This entry seeks the biaxial strain in its plane at which AlCl3 (single layer) has an electron affinity of 2.25 eV. A deviation of 0.01 eV is accepted. The runs use PBEsol in VASP 6.6.1. Only the settings -2, -1, 0, +1 and +2 % are available for runs.

Starting at +2 % gives a value of 2.41 eV. The opening run used the extreme setting at one end. Its value lay above the target. The remaining candidates all lie on one side of it. Of these, +1 % comes next. It yields 2.34 eV. Drawing a straight line through the last two results gives about -0.3 %. The closest setting available is 0 %. It yields 2.30 eV. By a linear estimate, the target lies near -1.2 %. The next run uses -1 %, which is nearest. It gives 2.25 eV. The result matches the target of 2.25 eV within the tolerance. The search stops after four runs.

Table of runs, in order of calculation:

| strain (%) | electron affinity (eV) |
|---|---|
| 2 | 2.41 |
| 1 | 2.34 |
| 0 | 2.30 |
| -1 | 2.25 |